Tuning the lattice parameter c of LuYAl2O6 (P4/mmm) by pressure

The question was at which pressure the lattice parameter c of LuYAl2O6 (P4/mmm) reaches 7.2281 Å, within 0.0080 Å. We answered it with PBEsol calculations in VASP. Calculations could be set up at 0, 4, 8 and 16 GPa and at no other settings.

At 0 GPa, the first calculation gave 7.3145 Å.

Because pressure usually shortens the lattice parameters and the last result was too high, the next setting followed directly: 8 GPa. Its run gave 7.2320 Å.

This was within the tolerance, so the search ended after two runs.